We search for the biaxial strain in the (11-20) plane that gives ZnTe (P6_422) a volume per atom of 26.777 Å³ within 0.080 Å³. The volume per atom is calculated with r2SCAN in the unnamed code. Only the settings -2.4, -1.2, 0, +1.2 and +2.4 % are available for calculation.

The search starts at 0 %, which gives 25.916 Å³.

The search has so far given a value that is too low. We used the fact that stretching a crystal usually gives it more volume to choose the next setting. That setting is +1.2 %. The result is 26.313 Å³.

The last two runs, joined by a straight line, point to about +2.6 %. The closest available setting, +2.4 %, gives 26.728 Å³.

The target is met within the tolerance. The search ends with this run.

The following table gives every run described above, in the order of execution.

| strain (%) | volume per atom (Å³) |
|---|---|
| 0 | 25.916 |
| 1.2 | 26.313 |
| 2.4 | 26.728 |